This search looked for a crystal among 9 crystals of space group C2/c whose transverse speed of sound came to 3.8 km/s within 0.1 km/s, calculating each candidate in turn with rigid-ion Morse in LAMMPS. Before the search, the mean nearest-neighbour distance of each candidate was known from earlier calculations. The values were these.

| candidate | mean nearest-neighbour distance (Å) |
|---|---|
| SiGe2SnO8 | 1.8557 |
| Ba2MnO3 | 2.2613 |
| SrNiSi2O6 | 1.7261 |
| SrCoGe2O6 | 1.8218 |
| SrZnSi2O6 | 1.7252 |
| MgZnSi2O6 | 1.6767 |
| MgTiO3 | 1.8320 |
| ZrSi2O6 | 1.6491 |
| Sr2MnO3 | 2.1820 |

Among crystals of space group C2/c, a larger mean nearest-neighbour distance had mostly gone with a lower transverse speed of sound in earlier results, and the candidates were chosen accordingly.

1. Ba2MnO3 was calculated first and gave 2.2 km/s.
2. This was too low, so a crystal with a smaller mean nearest-neighbour distance came next: MgTiO3, with 1.8320 Å. It gave 3.5 km/s.
3. A straight line through the last two results put the target at a mean nearest-neighbour distance of about 1.7329 Å. Of the remaining candidates, SrNiSi2O6 (1.7261 Å) came nearest and gave 3.8 km/s.

With this result, the crystal that had been sought was found after three runs.